To find out at which biaxial strain in the (0001) plane the mean nearest-neighbour distance of Sn2Se3S (P-3m1) equals 2.704 Å to within 0.001 Å, a series of PBE+D3 calculations was run in CP2K. Only the settings -1, -0.5, 0, +0.5 and +1 % were available for the runs.

At 0 %, the first calculation gives 2.710 Å. Physics gives a clear hint here: stretching a crystal usually moves its atoms apart. With the value too high, the next setting to try was -0.5 %, and it produced 2.705 Å. This is close enough to the target of 2.704 Å, so the search ended after two runs.